This section shows how the shear strain between [010] and [001] needed for a mean nearest-neighbour distance of 2.5064 Å in TiMo2Si6 (C222) can be found by calculation. We accept a deviation of 0.0005 Å and use PBEsol in GPAW. In the present case, a calculation can be run at 0, +1.5, +3 and +4.5 % only.

At 0 %, the calculated value is 2.5166 Å.

Since the first run sat at the edge of the available settings and its value was too high, the remaining settings all lie on one side. Of these, +3 % is tried next and gives 2.5095 Å.

Assuming a straight line through the two most recent points, we expect the target at about +4.3 %. The run at +4.5 %, the nearest available setting, gives 2.5062 Å.

With this result the target is met within the tolerance. In total the search required three runs.